## Biaxial strain in the (001) plane needed for a chosen maximum zone-centre phonon frequency without LO shift in ZnF2 (rutile)

Which biaxial strain in the (001) plane brings the maximum zone-centre phonon frequency without LO shift of ZnF2 (rutile) to 495 cm⁻¹ within 2 cm⁻¹? Runs with PBEsol in VASP answer this. Calculations exist for 0, +1, +2 and +3 % and for no other settings.

First run: 0 %, giving 507 cm⁻¹.

After a first run at the end of the range that came out too high, only one direction is left. +1 % gives 496 cm⁻¹.

This is within the tolerance, so the search ends.